The aim here is to find the biaxial strain in the (0001) plane at which the minimum direct gap of AlGa5N6 (P31m) reaches 1.6 eV within 0.1 eV, using WC calculations in GPAW 26.7.0. The calculations start from structures that had already been relaxed with PBEsol. Runs are available at 0, +1.5, +3 and +4.5 % and at no other settings, which means the setting in question can only be one of these.

A first calculation at 0 % yields 2.3 eV. The first run sat at one end of the available settings, and its value came out too high. That left settings on one side only, so the search moved to +3 %, which gave 1.9 eV. From a straight line through the last two runs, the target should be reached at about +5.2 %. The next run is therefore made at +4.5 %, the nearest setting available, and gives 1.6 eV. That is close enough to 1.6 eV to fall within the tolerance, and no further runs were needed.